The question is which biaxial strain in the (001) plane brings the volume per atom of Ni2Pt2Si3Ge (Pm) to 14.048 Å³, within 0.020 Å³. Calculations with SevenNet-0 in SevenNet answer it. The available settings are -1.6, -0.8, 0, +0.8 and +1.6 %. No others can be run.

Starting at 0 % yields 14.192 Å³. The value so far is too high. It is known that stretching a crystal usually gives it more volume. This points to -1.6 %. The run there gave 14.036 Å³.

The result lies within the tolerance. No further runs are needed. For an exact 14.048 Å³, interpolation between runs suggests about -1.477 %.